The task was to find, among 10 films with (100) faces, one whose net spin moment per atom was 1.24 μB within 0.05 μB. Candidates were calculated one at a time with r2SCAN in the unnamed plane-wave code. The structures had been relaxed beforehand with PBE.

The density of states near the Fermi level of each candidate was known from earlier calculations:

| candidate | crystal structure | film | DOS within 0.2 eV of the Fermi level (states/eV per atom) |
|---|---|---|---|
| TiFeB2(100) | Pmn2_1 | 6.0 Å | 0.586 |
| Mn2SiGe(100) | P2_1 | 9.2 Å | 0.527 |
| Mn4Al2SbAs(100) | – | 10 Å, As at the surface | 0.597 |
| AlFe6AsN2(100) | I-42m | 7.8 Å | 0.636 |
| Fe7Co2C3(100) | – | 8 Å, Co at the surface | 0.586 |
| Co2Si(100) | Pnma | 9.8 Å | 0.641 |
| NbMnGe2Pb2(100) | – | 8 Å, Pb at the surface | 0.730 |
| NbMnSi2Ge2(100) | – | 8 Å, Si at the surface | 0.437 |
| TiVO4(100) | Pmn2_1 | 8.7 Å | 0.164 |
| VTeO(100) | Cmmm | 12.8 Å | 0.514 |

For films with (100) faces, a higher density of states near the Fermi level had mostly come with a larger net spin moment per atom in earlier results, so the search followed that trend.

The net spin moment per atom of Fe7Co2C3(100), the first candidate, was 1.67 μB. The result was above the target, so NbMnSi2Ge2(100) came next, at a lower density of states near the Fermi level of 0.437 states/eV per atom. It gave 0.40 μB. The linear estimate pointed to a density of states near the Fermi level of about 0.536 states/eV per atom. Among the remaining candidates, Mn2SiGe(100) was nearest with 0.527 states/eV per atom, and it gave 1.24 μB. This crystal was the one sought, which ended the search.